Search for the strain along [010] under uniaxial stress that gives AlGaO3 (C2/m) the wanted minimum direct gap

At which strain along [010] under uniaxial stress does the minimum direct gap of AlGaO3 (C2/m) reach 3.01 eV, within 0.02 eV? This was determined with PBEsol calculations in SIESTA. Prior to computing the properties, each structure was relaxed with PBE. Only the settings -3, -1.5, 0, +1.5 and +3 % were accessible in the calculations.

At 0 %, the initial value is 3.09 eV. Because the value is too high and one point alone gives no direction, the next run is placed at -1.5 %. It yields 3.18 eV. Next, +1.5 % is chosen as the available setting nearest to +1.3 %, where a straight line through the last two results meets the target. It gives 3.01 eV. That is close enough to 3.01 eV, and the search concludes after three runs.